# Finding the pressure that gives ZnCu (CsCl type) the wanted change in volume per atom

I want to know at what pressure the change in volume per atom of ZnCu (CsCl type) comes to -2.2 %, within 0.2 %, and I determine this from PBE calculations run in VASP 6.6.1. For this check, calculations are possible at 2.5, 5, 7.5 and 10 GPa only, and I cannot add intermediate settings.

At 7.5 GPa the result is -5.5 %. Too low. A single run gives no direction, so I added a run at 10 GPa and got -7.1 %.

A straight line through the last two runs reaches the target at about 2.3 GPa. The nearest available setting is 2.5 GPa, which gives -2.1 %. This value is acceptable, and I stopped the search.